The aim is to find the biaxial strain in the (010) plane at which MnFe2 (C2/m) has a density of 8.924 g/cm³, to within 0.010 g/cm³. Runs are made with MACE-MPA-0 in MACE. The available settings are -2.4, -1.6, -0.8 and 0 %. Runs at other values are not possible.

At −1.6 % the result is 8.835 g/cm³. The value so far is too low. Since stretching a crystal usually lowers its density, the next setting should lie on the side that corrects this, so the next run uses −2.4 %. It gives 8.927 g/cm³.

That is close enough to the target 8.924 g/cm³, and the search ends after two runs. An interpolation of the runs gives about −2.374 % for exactly 8.924 g/cm³.